# Which biaxial strain in the (0001) plane gives TiTa2NbC4 (R3m) the wanted density

The goal is to find the biaxial strain in the (0001) plane at which the density of TiTa2NbC4 (R3m) comes to 10.67 g/cm³, give or take 0.03 g/cm³. The tool for this is PBEsol, run in VASP. Runs were possible at a fixed set of values, namely -2, -1, 0, +1 and +2 %.

At +2 %, the first calculation yields 10.38 g/cm³. So far the value is too low. Physics tells us that stretching a crystal usually lowers its density. That points the search toward +1 %. The run there gives 10.51 g/cm³. A linear estimate from the last two runs puts the target near −0.2 %. We run at 0 %, the nearest setting. The result is 10.65 g/cm³. That is within the tolerance, so the search ends here.